PET-MAD-S 1.6 calculations in UPET, one candidate at a time, are used to find which of 10 crystals that contain aluminium has a maximum zone-centre phonon frequency without LO shift of 652.2 cm⁻¹ to within 20.0 cm⁻¹. From earlier calculations, the volume per atom of each candidate is known:

| candidate | structure | volume per atom (Å³) |
|---|---|---|
| Y2Sc3AlN6 | C2/m | 11.96 |
| Li2AlInSe4 | I-4 | 24.75 |
| Al5As4P | Imm2 | 22.43 |
| TaAlRu2 | P4/mmm | 14.64 |
| ZnAlGaO4 | R3m | 10.29 |
| Sc3AlGa3N7 | Cm | 10.13 |
| HfNbAl6 | C2/m | 16.38 |
| AlCuO2 | P6_3/mmc | 9.92 |
| Ti3V3Al2C4 | P-3m1 | 11.73 |
| ScAlP2 | P-4m2 | 23.34 |

Earlier results for crystals that contain aluminium show that those with a larger volume per atom mostly have a lower maximum zone-centre phonon frequency without LO shift. This guides the choice of the next candidate. First candidate: ZnAlGaO4, maximum zone-centre phonon frequency without LO shift 749.7 cm⁻¹. The result is too high. Moving to a larger volume per atom, Y2Sc3AlN6 at 11.96 Å³ gives 652.1 cm⁻¹. This crystal matches the target within the tolerance, which ends the search after two runs.